I search for the strain along [0001] under uniaxial stress at which the minimum direct gap of Sc2InN3 (P-3m1) comes to 2.500 eV, accepting a deviation of 0.010 eV. Each run is an r2SCAN+D3(BJ) calculation in the unnamed code. Before these calculations, I relaxed the crystal structures with r2SCAN. For the calculations, I am limited to -2, -1, 0, +1 and +2 %.

I start at +1 %, which gives 2.430 eV. This is too low, and one run does not tell me which way to go, so I try 0 %. It gives 2.497 eV. The result lies within the tolerance, and I end the search.